At what pressure does BaF2 (fluorite) have a change in volume per atom of -7.9 %, within 0.3 %? r2SCAN runs in GPAW are used to find out. The available settings are 2, 4, 6 and 8 GPa, and nothing in between can be run.

Run one: 2 GPa, giving -3.0 %. Already at an end of the range, the first run gave a value that is too high. That leaves settings on one side only. Next is 4 GPa, which gives -5.5 %. From the last two runs, a linear estimate gives roughly 5.9 GPa. 6 GPa is the nearest setting on offer, and it yields -7.7 %. Here the search ends, since the result is within the tolerance.

All runs described above are listed below in the order they were made.

```
pressure (GPa)  change in volume (%)
2                               -3.0
4                               -5.5
6                               -7.7
```